The aim is to find, among 10 crystals of space group I4mm, a crystal whose mean nearest-neighbour distance is 2.8223 Å to within 0.0300 Å. The mean nearest-neighbour distance was computed with MACE-MPA-0 in MACE 0.3.16, one candidate at a time.

The table below lists the mean atomic mass of each candidate, which is already known.

| candidate | mean atomic mass (u) |
|---|---|
| ZrHfTaN3 | 82.1 |
| BaSrPtO4 | 69.1 |
| ZrTi3CrN5 | 35.7 |
| HfWO5 | 63.2 |
| TiAl2RuW | 77.3 |
| VCoNiSi6 | 37.5 |
| Au6Pt6W3Mo | 187.5 |
| ScGaInAs3 | 75.7 |
| Ca2Pb2BiSbS | 122.5 |
| YZnPt | 116.5 |

For crystals of space group I4mm, earlier results indicate that the mean nearest-neighbour distance is mostly larger where the mean atomic mass is higher. The choice of candidates follows this trend. For the first candidate, ZrHfTaN3, the calculation yields a mean nearest-neighbour distance of 2.2258 Å. The value lies below the target. A crystal with a higher mean atomic mass is therefore next: Au6Pt6W3Mo, whose mean atomic mass is 187.5 u. It gives 2.8095 Å. This crystal therefore meets the requirement, and no further candidates need to be calculated.